**The search for a given band gap among crystals of space group P3m1**

Among 10 crystals of space group P3m1, one with a band gap of 2.47 eV within 0.10 eV is sought. Candidates are calculated one after the other with HSE06 using VASP. The crystal structures used in these calculations had previously been relaxed with PBE.

For all candidates, the mean atomic mass is known in advance and is given below.

| candidate | mean atomic mass (u) |
|---|---|
| Zn2TeSe | 84 |
| ScAl2BN4 | 21 |
| CdZnS2 | 60 |
| Zr3Si5C8 | 32 |
| MgZnHgTe3 | 112 |
| Mg2ZnS3 | 35 |
| TiWCN | 64 |
| In2SbN | 91 |
| MnCdSe2 | 81 |
| Mg2PCl | 29 |

In selecting candidates, use is made of the observation, based on earlier results for crystals of space group P3m1, that a higher mean atomic mass is mostly associated with a smaller band gap. For TiWCN, the first crystal considered, the band gap comes out as 0.00 eV. To raise the result, a candidate with a lower mean atomic mass is selected, namely ScAl2BN4 (21 u). It yields 3.54 eV. The straight line defined by the last two results reaches the target at a mean atomic mass of approximately 34 u. The next calculation is therefore made for Mg2ZnS3, whose mean atomic mass of 35 u is closest, and gives 3.70 eV. This departs from the rule of thumb: the result for Mg2ZnS3 lies further from the target, so factors other than the mean atomic mass must also play a part. To lower the result, a candidate with a higher mean atomic mass is selected, namely CdZnS2 (60 u). It yields 2.42 eV. With this result, the crystal sought has been found, the target of 2.47 eV having been met after four runs.